Our task is to find the biaxial strain in the (0001) plane for which the density of Ga7As3P4 (R3) comes to 4.66 g/cm³, allowing a deviation of 0.01 g/cm³. The calculations are done with PBEsol in the unnamed plane-wave code. Keep in mind that the search is limited to the settings -0.5, 0, +0.5 and +1 %, because runs can only be carried out at these.

To start, we try 0 %, which gives 4.69 g/cm³. The result so far is too high. Since stretching a crystal usually lowers its density, the next setting should lie on the side that corrects this, so we ran +1 %, which gave 4.62 g/cm³. From a linear estimate based on the last two runs, about +0.43 % should reach the target. The closest setting available is +0.5 %, giving 4.66 g/cm³. This result meets the target within the tolerance, so we stopped the search at this point.